Using LDA in VASP 6.6.1, runs on TaVS5 (Pm) are made at several values of pressure until the volume per atom comes to 15.514 Å³, within 0.200 Å³. No settings other than 0, 2.5, 5, 7.5 and 10 GPa could be computed in this series.

The series began at 0 GPa, with a result of 19.442 Å³. The present result is too high, and because pressure lowers the volume per atom, the appropriate side of the range is clear. The next run, at 2.5 GPa, returned 18.600 Å³. A straight line through the last two runs reaches the target at about 11.7 GPa. The nearest available setting, 10 GPa, gave 15.533 Å³. The target is thus met within the tolerance, and the search concludes.

All runs mentioned so far are summarised below, in the order they were made.

| pressure (GPa) | volume per atom (Å³) |
|---|---|
| 0 | 19.442 |
| 2.5 | 18.600 |
| 10 | 15.533 |